**B2PN (P3m1): setting the band gap by share of P replaced by As**

This brief seeks the share of P replaced by As that brings the band gap of B2PN (P3m1) to 1.31 eV within 0.10 eV, using PBEsol0 in VASP. The crystal structures had been relaxed beforehand with PBE. Runs can be performed only at 0, 33.3, 66.7 and 100 %.

A first run at 66.7 % yields 1.62 eV.

This lies above the target, and one point gives no direction. A second run at 100 % returns 1.02 eV.

Between 66.7 % and 100 % the result crosses 1.31 eV, but no available setting gets close enough. The nearer of the two is 100 % (1.02 eV). A straight-line estimate places the target at about 84 %.